**Screening crystals of space group Amm2 for a target formation energy**

The 13 crystals of space group Amm2 are searched for a formation energy of -0.47 eV/atom, within 0.10 eV/atom, by calculating one candidate at a time with MACE-MPA-0 in MACE. Earlier calculations provide the mean nearest-neighbour distance of every candidate, listed below.

\begin{tabular}{lr}
\hline
candidate & mean nearest-neighbour distance (Å) \\
\hline
Ni2Cu3AgSn2 & 2.6322 \\
Si4Ge3C & 2.1750 \\
Ga3BP3N & 2.0089 \\
Pd3Pt2RuSi3 & 2.4346 \\
AlGa3Sb2As2 & 2.5521 \\
Ba3Ti2SnO9 & 2.1522 \\
Ba3SrSn2O8 & 2.2422 \\
PbTiO3 & 1.9860 \\
InAs3Se2O4 & 2.2392 \\
Ti2Co3Si3Ge & 2.3930 \\
PtWMoSi3 & 2.5872 \\
NaYZr2O6 & 2.1011 \\
Al2In2AsP3 & 2.4510 \\
\hline
\end{tabular}

For crystals of space group Amm2, earlier results link a larger mean nearest-neighbour distance mostly to a higher formation energy. The search uses this to choose candidates. First candidate: PtWMoSi3, giving -0.20 eV/atom. Too high, hence a smaller mean nearest-neighbour distance. Al2In2AsP3, at 2.4510 Å, gives -0.40 eV/atom. With the result inside the tolerance of the target, this crystal is the one sought. The search took two runs.